Among 11 crystals that contain tellurium, which one has a bulk modulus of 85.0 GPa, to within 2.0 GPa? Candidates are calculated one after the other with PBEsol in VASP 6.6.1.

The following table gives the volume per atom of each candidate, taken from previous calculations.

```
candidate    structure  volume per atom (Å³)
NbTeF2          P4/mmm                  22.0
Cu3SbTe4         P-43m                  23.9
Cd3Te2S           P3m1                  30.9
ZnAl2Te4         P-42m                  29.8
Cs2TeBr5Cl        I4mm                  35.1
La4PTe3          Pm-3m                  31.2
Zn4Te3Se          Pmm2                  26.5
CaTeO4          I4_1/a                  13.0
AlCuTe2          I-42d                  26.9
CdHgTeSe          Pmm2                  31.5
Zn2Cd2Te3Se         C2                  29.4
```

Among crystals that contain tellurium, a larger volume per atom has mostly been found together with a lower bulk modulus in earlier results, and the search is directed accordingly.

Starting with Zn4Te3Se, the result obtained is 53.4 GPa. The value lies below the target. The search therefore moves to CaTeO4, whose volume per atom of 13.0 Å³ is smaller, and obtains 84.8 GPa. The value agrees with the target of 85.0 GPa within the tolerance, so this crystal is the one being looked for.